The pressure at which the lattice parameter a of In2CdGeO6 (P-6m2) reaches 3.4931 Å, within 0.0030 Å, is determined from PET-OMat-S calculations performed with UPET. Runs could be performed at 0, 4, 8 and 16 GPa only.

An initial run at 16 GPa yields 3.4598 Å.

Because pressure usually shortens the lattice parameters and the current value was too low, 8 GPa was chosen for the next run, giving 3.4921 Å. This result is within the tolerance, so the search was concluded.